Using MACE-MPA-0 in MACE, we calculate the Debye temperature of 10 crystals that contain zinc, one at a time, until we find one at 371.42 K within 8.00 K. Here is the mean atomic mass of each candidate, known before the search begins.

| candidate | mean atomic mass (u) |
|---|---|
| Zn2GeO4 (I-42d) | 38.2 |
| HfZn5Ni (P4/mmm) | 80.6 |
| Zn6CdTe5Se2 (R3m) | 92.9 |
| ZnCdW2O8 (P2) | 56.1 |
| ZnAg2SiSe2S2 (C2) | 66.4 |
| Sc2ZnGeO6 (P-6m2) | 32.4 |
| Zn4TeSeO2 (P-42m) | 62.5 |
| Zn5HgSe3S3 (P3m1) | 71.7 |
| ZnCuO2 (P4/mmm) | 40.2 |
| ZnSiP2 (P-4m2) | 38.9 |

For crystals that contain zinc, earlier results point to an opposite trend: a higher mean atomic mass mostly means a lower Debye temperature. That trend guides our choice.

1. First up is Zn5HgSe3S3. Its Debye temperature is 261.06 K.
2. We are too low, which points to a crystal with a lower mean atomic mass. With 40.2 u, ZnCuO2 fits, and it gives 375.69 K.

That makes this crystal the one we wanted, and the search is done.